**Finding the share of Cd replaced by Hg at which ZnCdSe2 (R3m) reaches a target volume per atom**

Which share of Cd replaced by Hg gives ZnCdSe2 (R3m) a volume per atom of 27.095 Å³, within 0.020 Å³? Runs with MACE-MPA-0 in MACE 0.3.16 are carried out until this is settled. Only the settings 0, 25, 50, 75 and 100 % can be used in the calculations.

The first run, at 100 %, gives 27.165 Å³. An initial value above the target, obtained at the limit of the range, left settings on only one side to try. Next was 50 %: 27.006 Å³. A straight line through the last two runs reaches the target at about 78 %. The nearest available setting is 75 %, which gives 27.085 Å³. This agrees with the target of 27.095 Å³ within the tolerance, which concludes the search after three runs.